**Biaxial strain in the (0001) plane needed to reach a target elastic constant C11 in SiC (wurtzite)**

We look for the biaxial strain in the (0001) plane at which the elastic constant C11 of SiC (wurtzite) equals 550.17 GPa, allowing a tolerance of 6.00 GPa. The answer comes from calculations with PBEsol in Quantum ESPRESSO. For this question, results exist at -1.5, 0, +1.5 and +3 % only.

A first calculation at 0 % yields 504.36 GPa. This is too low, and with only one run it is not yet clear which way to go. A second run is therefore made at −1.5 %, giving 546.11 GPa. The run at −1.5 % gives 546.11 GPa, which meets the target. In total the search needed two runs.